At which share of Ga replaced by In does AgGaS2 (I-42d) attain a gap between filled and empty levels of 2.17 eV within 0.01 eV? I address this question with HSE06 in the unnamed plane-wave code. Only the settings 0, 6.25, 10 and 25 % could be computed, so the answer has to be chosen from among them.

At 10 %, the first calculation yields 2.14 eV. The value lies below the target. With only one point I cannot tell the direction, so I try 6.25 % next and obtain 2.17 eV. This matches the target of 2.17 eV within the tolerance, so I stopped the search after two runs.